# Reaching a set density in Al3Ni2 (P-3m1) by changing the pressure

Target: a density of 4.97 g/cm³ for Al3Ni2 (P-3m1), with a tolerance of 0.01 g/cm³. We vary the pressure and calculate each case with PET-MAD-S 1.6 in UPET. The settings we can actually compute are 0, 2, 4 and 6 GPa, and no others.

Run one, at 4 GPa: 5.01 g/cm³. So far the result is too high. The physics helps here: pressure raises the density. Following that, we run 0 GPa and obtain 4.87 g/cm³. A straight line through the last two runs reaches the target at about 2.9 GPa. The nearest available setting is 2 GPa, and it gives 4.94 g/cm³. Between 2 GPa and 4 GPa, which are neighbours, the result passes through 4.97 g/cm³. Still, neither run is within the tolerance. We report 2 GPa as the closest, at 4.94 g/cm³. A straight line between the two points gives about 2.9 GPa for the target.